This memo describes a search for the pressure at which Lu2Si2O7 (C2/m) has a lattice parameter b of 8.48 Å, with a tolerance of 0.03 Å. The calculations use r2SCAN in the unnamed plane-wave code. Calculations are available only at the following settings: 0, 4, 8, 12 and 16 GPa.

A first calculation at 0 GPa yields 8.83 Å. At this stage the result is too high. It is known that pressure usually shortens the lattice parameters. The search therefore moves to 8 GPa, where the value is 8.60 Å. The linear estimate based on the last two runs is approximately 12.2 GPa. The closest setting that can be used is 12 GPa, and it yields 8.47 Å. This satisfies the tolerance, and the search is concluded.